Which of 15 crystals that contain tellurium has a maximum zone-centre phonon frequency without LO shift of 286.3 cm⁻¹, within 10.0 cm⁻¹? The maximum zone-centre phonon frequency without LO shift is calculated one candidate at a time with r2SCAN in VASP.

The following table gives the mean nearest-neighbour distance of every candidate. The values come from earlier calculations.

```
candidate           mean nearest-neighbour distance (Å)
MgHgTe2 (R3m)                                    2.8117
MgBeHg2Te4 (P3m1)                                2.6868
InTlTe2 (I4/mcm)                                 3.0348
MgCd2Te2Se (P3m1)                                2.7077
Ga2Au2TeS3 (C2)                                  2.3626
MgHgTeSe (Pmm2)                                  2.6724
CaTe (rock salt)                                 3.1948
Cd3TeS2 (P3m1)                                   2.5907
Pb3Te2Se (P-3m1)                                 3.1846
Cs3TeF (Pm-3m)                                   3.1666
Bi4TeSO4 (Cmmm)                                  2.5289
MgTe (zinc blende)                               2.7975
MgPb2TeO6 (Fm-3m)                                2.1145
BeCd3TeSe3 (P3m1)                                2.5246
Mg6Te5Se (Cmmm)                                  2.8692
```

For crystals that contain tellurium, a larger mean nearest-neighbour distance mostly goes with a lower maximum zone-centre phonon frequency without LO shift. The choice of candidate follows this. A first calculation on MgTe gives 238.4 cm⁻¹. Too low. Next is MgCd2Te2Se, whose mean nearest-neighbour distance is smaller at 2.7077 Å. The result is 295.9 cm⁻¹. This meets the target of 286.3 cm⁻¹. The search ends here.